# Crystals of space group I-4m2 that contain sulfur: locating a crystal by its maximum zone-centre phonon frequency without LO shift

Question: which of 11 crystals of space group I-4m2 that contain sulfur has a maximum zone-centre phonon frequency without LO shift of 316.5 cm⁻¹, within 20.0 cm⁻¹? Maximum zone-centre phonon frequency without LO shift was calculated one candidate at a time with PET-MAD-S 1.6 in UPET.

Each candidate already has a calculated volume per atom from earlier work. These are the values:

| candidate | volume per atom (Å³) |
|---|---|
| RbCd2AsS | 31.760 |
| SnBi2Te2S2 | 29.792 |
| W4BS | 14.148 |
| Zn4HgS5 | 20.759 |
| GeSb2S4 | 23.219 |
| In2SnTe2S2 | 27.872 |
| SnSb2Te2S2 | 28.415 |
| Sc2GeTe2S2 | 25.366 |
| Ga2CuPS2 | 19.222 |
| ZrSeSN2 | 15.883 |
| MgZn4S5 | 20.159 |

The choice is guided by earlier results for crystals of space group I-4m2 that contain sulfur, where a larger volume per atom mostly came with a lower maximum zone-centre phonon frequency without LO shift.

I started with MgZn4S5. Result: 404.0 cm⁻¹. Too high, so next a crystal with a larger volume per atom: GeSb2S4 (23.219 Å³), which gives 227.5 cm⁻¹. Fitting a line through the last two results gives a volume per atom of roughly 21.676 Å³. Of the remaining crystals, Zn4HgS5 comes closest with 20.759 Å³, and gives 318.4 cm⁻¹. That is close enough to 316.5 cm⁻¹ to be within the tolerance, so this crystal is the one sought.